**Finding the biaxial strain in the (001) plane that gives Fe5Ni2 (C2/m) a chosen in-plane stress**

At which biaxial strain in the (001) plane does the in-plane stress of Fe5Ni2 (C2/m) reach −4.941 GPa, within 0.800 GPa? Calculations with EAM in LAMMPS answer this. Calculations are available only at -2.4, -1.2, +1.2 and +2.4 %.

The first run, at +2.4 %, gives 6.662 GPa. So far the value was too high. The search moved to −1.2 % because more stretching needs more tensile stress. This run gave −4.556 GPa. The result lies within the tolerance. No further runs were needed.